For Si2Ge5C3 (Cm), the pressure giving a lattice parameter a of 21.02 Å, to within 0.03 Å, was sought through a series of calculations with PBEsol in CP2K 2026.2. Calculations could be carried out only at 0, 4, 8 and 12 GPa.

The search began at 0 GPa, where the calculation gave 21.50 Å. The result up to this point was too high. Because pressure usually shortens the lattice parameters, the setting was changed to 4 GPa. This gave 21.21 Å. A straight line through the last two runs reached the target at about 6.6 GPa. The nearest available setting, 8 GPa, gave 21.02 Å. This was within the tolerance, and the search ended.